In this exercise, the density of 16 crystals of two elements is calculated one candidate at a time, using PBE+D2 in Quantum ESPRESSO, until one comes within 0.200 g/cm³ of 6.146 g/cm³. The following table gives the known mean atomic mass for each candidate.

| candidate | mean atomic mass (u) |
|---|---|
| NbMo (CsCl type) | 94.4 |
| MoSi2 (fluorite) | 50.7 |
| BP (zinc blende) | 20.9 |
| SiO2 (Ima2) | 20.0 |
| NiS (NiAs type) | 45.4 |
| MnCl2 (fluorite) | 41.9 |
| MoSe2 (P6_3/mmc) | 84.6 |
| NiO2 (P-3m1) | 30.2 |
| AlNi (CsCl type) | 42.8 |
| MoN (P6_3mc) | 55.0 |
| SrH2 (fluorite) | 29.9 |
| MgO (rock salt) | 20.2 |
| Si3N4 (P6_3/m) | 20.0 |
| Li2Te (antifluorite) | 47.2 |
| ZrSi (P6_3/mmc) | 59.7 |
| MoSi2 (P6/mmm) | 50.7 |

Earlier results for crystals of two elements show that those with a higher mean atomic mass mostly have a higher density, and we use this to guide the choice. Our first candidate, Si3N4, gives 3.165 g/cm³. To bring the value up, we pick a crystal with a higher mean atomic mass: MoSi2 (P6/mmm), at 50.7 u. This gives 6.166 g/cm³. As this falls within the tolerance, the search ends with this crystal, after two runs in total.